Search among crystals of space group R-3m that contain nitrogen for a wanted density of states near the Fermi level

One candidate at a time, the density of states near the Fermi level is calculated with revPBE in Quantum ESPRESSO until one of 9 crystals of space group R-3m that contain nitrogen gives 0.372 states/eV per atom within 0.006 states/eV per atom. The structures used here were first relaxed with PBEsol.

Candidates with their known mean atomic mass:

```
candidate  mean atomic mass (u)
NbCrN2                       43
Ta5CN4                       97
TaCrN2                       65
Hf3Ti2N5                     70
Fe2NF                        36
Hf3W2N5                      97
Zr3Hf2N5                     70
HfNb3N4                      64
HfTa3N4                      97
```

For crystals of space group R-3m that contain nitrogen, mean atomic mass and density of states near the Fermi level have mostly moved in opposite directions in earlier results: a higher mean atomic mass, a lower density of states near the Fermi level. Candidates are picked accordingly.

Starting with HfNb3N4, the density of states near the Fermi level comes out as 0.397 states/eV per atom.

The result is too high. The next candidate is Hf3Ti2N5, with a higher mean atomic mass of 70 u. It gives 0.383 states/eV per atom.

Since the value is above the target, Ta5CN4 follows, with its higher mean atomic mass of 97 u. It gives 0.373 states/eV per atom.

The target was 0.372 states/eV per atom, and this crystal meets it. Search stopped after three runs.